## Finding the pressure that gives MgZnIN (R3m) a chosen density

For MgZnIN (R3m) we are looking for the pressure that gives a density of 6.5 g/cm³, with a tolerance of 0.1 g/cm³. The calculations use PBE in GPAW. Keep in mind that runs are possible only at 0, 4, 8, 12 and 16 GPa, and at no other setting.

A first run at 0 GPa gives 5.5 g/cm³. The value so far is too low. We know that pressure raises the density, so the next setting should be on the side this points to. That is 4 GPa, and it gives 5.8 g/cm³. The linear estimate from the last two runs is about 13.3 GPa. We take 12 GPa, the nearest setting we have, which gives 6.3 g/cm³. If we draw a straight line through the last two points, it hits the target near 15.2 GPa. So we run at 16 GPa, the closest available setting, and get 6.5 g/cm³. This is close enough to 6.5 g/cm³, and we can stop after four runs.